Density of Ru2SiGe (P4/mmm) as a function of biaxial strain in the (110) plane

The biaxial strain in the (110) plane at which Ru2SiGe (P4/mmm) attains a density of 9.63 g/cm³, within 0.02 g/cm³, is sought through calculations with PBEsol in VASP. Values exist only at -2, -1, 0, +1 and +2 %, with no intermediate settings.

The first run, at 0 %, gives 9.73 g/cm³. With the current value too high, the search moves to +2 %, because stretching a crystal usually lowers its density. This setting gives 9.54 g/cm³.

By a straight line through the two latest runs, the target lies at about +1.1 %, so +1 % is next, giving 9.63 g/cm³. As this lies within the tolerance, no further runs are needed. The search took three runs.